Among 14 crystals that contain silicon, we look for a minimum direct gap of 4.48 eV, within 0.30 eV. One candidate at a time, mBJ calculations in VASP 6.6.1 give the minimum direct gap. We take the structures from an earlier relaxation with HSE06.

The table lists the mean atomic mass of each candidate, which is already known.

\begin{tabular}{lr}
\hline
candidate & mean atomic mass (u) \\
\hline
SiPbO3 (cubic perovskite) & 56.7 \\
ZrSiO4 (F-43m) & 30.6 \\
BeCdSi2As4 (I-4) & 59.7 \\
SrSiO3 (cubic perovskite) & 32.7 \\
SiGe5N8 (Pm) & 35.9 \\
BaSiO3 (cubic perovskite) & 42.7 \\
MgSiO3 (R-3) & 20.1 \\
Ag2HgSiTe3S (Cm) & 107.4 \\
ZnSiN2 (Pna2\_1) & 30.4 \\
CdCu2SiTe4 (I-42m) & 97.2 \\
HfSiO4 (I4\_1/amd) & 45.1 \\
CaSi2O5 (C2/c) & 22.0 \\
SiC (zinc blende) & 20.0 \\
FeSi (P2\_13) & 42.0 \\
\hline
\end{tabular}

Earlier results for crystals that contain silicon suggest a rule of thumb. If the mean atomic mass is higher, the minimum direct gap is mostly smaller, and this steers the search.

We start with SiC, which gives 5.54 eV.

Since the value is too high, we try ZrSiO4, which has a higher mean atomic mass (30.6 u). It gives 6.66 eV.

For ZrSiO4, the value goes the wrong way, which shows that the mean atomic mass is not all that counts. We need a lower result, so we take SiPbO3, with a higher mean atomic mass of 56.7 u. The calculation gives 4.31 eV.

This is the crystal we look for, and no further candidates are needed.